**Matching a required volume per atom within crystals that contain lead**

The search covers 13 crystals that contain lead, and ends when a candidate with a volume per atom of 24.380 Å³, within 1.000 Å³, is found. Each LDA calculation is done in GPAW 26.7.0.

Known values of mean atomic mass for the candidates are as follows.

| candidate | mean atomic mass (u) |
|---|---|
| Y6AlPbC2 (P4/mmm) | 79.16 |
| SiSnPbC (Pmm2) | 91.50 |
| PbTe (P6_3/mmc) | 167.40 |
| SiPbAs2 (P3m1) | 96.28 |
| CsPbBr3 (I4/mcm) | 115.96 |
| PbSnS2 (R-3m) | 97.51 |
| PbTiO3 (R3m) | 60.61 |
| K2WPbF12 (Cmmm) | 43.58 |
| SiSnPbO6 (P2) | 50.00 |
| CsPbI2Br (Pmmm) | 134.76 |
| NbAlPb2O6 (Fm-3m) | 63.03 |
| Ge2PbC3 (P3m1) | 64.75 |
| Si4Ge3Pb2C3 (P3m1) | 65.06 |

Earlier results for crystals that contain lead show that those with a higher mean atomic mass mostly have a larger volume per atom, which guides the choice of candidate.

First, K2WPbF12 is calculated: 15.994 Å³. The value is below the target. The next candidate has a higher mean atomic mass: Y6AlPbC2, at 79.16 u, which gives 22.056 Å³. A straight line through the last two results puts the target at a mean atomic mass of about 92.80 u. Of the candidates left, SiSnPbC comes nearest (91.50 u), and it gives 21.704 Å³. The result for SiSnPbC moved away from the target, against the rule of thumb, so the mean atomic mass is not all that counts. As the result is too low, the search moves to a higher mean atomic mass, choosing PbSnS2 (97.51 u). This gives 23.875 Å³. That matches the target of 24.380 Å³, and the search stops after four runs.